# Matching a target formation energy among crystals of space group C2/m

The search looked for a formation energy of -1.2141 eV/atom, within 0.0700 eV/atom, among 15 crystals of space group C2/m. Each candidate was calculated in turn in UPET at the PET-OMAD-S level. The following table lists the volume per atom of every candidate, as obtained in earlier calculations.

| candidate | volume per atom (Å³) |
|---|---|
| Cd4Te3Se | 25.861 |
| Cd8TeSe7 | 22.957 |
| MgBe2PN | 10.749 |
| CdPb5S6 | 24.715 |
| AgAuPt2 | 15.773 |
| KYAl8 | 20.929 |
| Sb2AsS2 | 23.377 |
| YSc5N6 | 11.678 |
| Sc4AlInN6 | 10.941 |
| YSc6InN8 | 11.738 |
| TiNb2Al9 | 15.637 |
| Cd5Te3Se2 | 25.204 |
| Sc3GaN4 | 10.736 |
| Pb7SeS6 | 26.106 |
| ZrTi6N7 | 9.662 |

The search was guided by a trend seen earlier for crystals of space group C2/m: where the volume per atom was larger, the formation energy was mostly higher as well.

YSc6InN8 was calculated first. Its formation energy was -1.7437 eV/atom. To raise the value, AgAuPt2 was calculated next, its volume per atom being 15.773 Å³ and thus larger. The result was -0.0015 eV/atom. Too high. The search moved to a smaller volume per atom and chose TiNb2Al9, at 15.637 Å³, which gave -0.4146 eV/atom. After three runs, the search ended without a match. The results so far and the rule that guided the search placed the volume per atom of the wanted crystal between 11.738 Å³ and 15.637 Å³, but none of the untried candidates fell in that range. The closest result was that of YSc6InN8, at -1.7437 eV/atom.